For MgP4 (P2_1/c), the share of P replaced by As is adjusted until the calculated band gap lies within 0.02 eV of 0.73 eV. All runs use r2SCAN+rVV10 in VASP 6.6.1. All calculations use structures previously relaxed with HSE06. Calculations are available only at the following settings: 0, 12.5, 50, 75 and 100 %.

Starting at 100 %, the result is 0.31 eV. With 75 %, the next run gives 0.34 eV. This setting was chosen because the first run, made at the outermost available setting, gave a value below the target, which leaves settings on one side only.

The previous step did not go far enough, so the setting is moved on in the same direction, to 12.5 %. This gives 0.63 eV. The last step moved in the right direction but not far enough, so the next run is at 0 %, further on. It gives 0.73 eV. The tolerance is met, and no further runs are needed. The search took four runs.